For 14 films with (10-10) faces, the surface energy is computed candidate by candidate with MACE-MPA-0+D3(BJ) in MACE until one reaches 1.4 J/m² within 0.1 J/m². From earlier calculations, the candidates have the following mean nearest-neighbour distances:

| candidate | crystal structure | film | mean nearest-neighbour distance (Å) |
|---|---|---|---|
| Mg5ZnO6(10-10) | P31m | 5.0 Å | 1.94 |
| CdTe(10-10) | wurtzite | 16.2 Å | 2.81 |
| Si3Ge6SnPb2(10-10) | P31m | 12.4 Å | 2.49 |
| Sc2GaInO6(10-10) | P-3m1 | 5.8 Å | 2.01 |
| Zn2CdSe3(10-10) | P6_3mc | 10.6 Å | 2.47 |
| In6SbAs2P3(10-10) | P31m | 12.8 Å | 2.58 |
| ScInO3(10-10) | P6_3/mmc | 12.0 Å | 2.08 |
| AlN(10-10) | wurtzite | 8.1 Å | 1.83 |
| LaCuO2(10-10) | R-3m | 7.8 Å | 1.90 |
| GaInO3(10-10) | P6_3/mmc | 11.5 Å | 1.99 |
| GaSb(10-10) | wurtzite | 3.8 Å | 2.65 |
| GaN(10-10) | wurtzite | 11.0 Å | 1.90 |
| InCuO2(10-10) | R-3m | 4.8 Å | 1.90 |
| ZnTe(10-10) | wurtzite | 14.8 Å | 2.62 |

Candidates are ordered using a trend found earlier for films with (10-10) faces, in which a larger mean nearest-neighbour distance mostly goes with a lower surface energy.

The first candidate, LaCuO2(10-10), gives a surface energy of 1.7 J/m². This is above the target, so the next candidate has a larger mean nearest-neighbour distance: ScInO3(10-10), with a mean nearest-neighbour distance of 2.08 Å. It gives 1.4 J/m². The target of 1.4 J/m² is met by ScInO3(10-10), with 1.4 J/m², after two runs in total.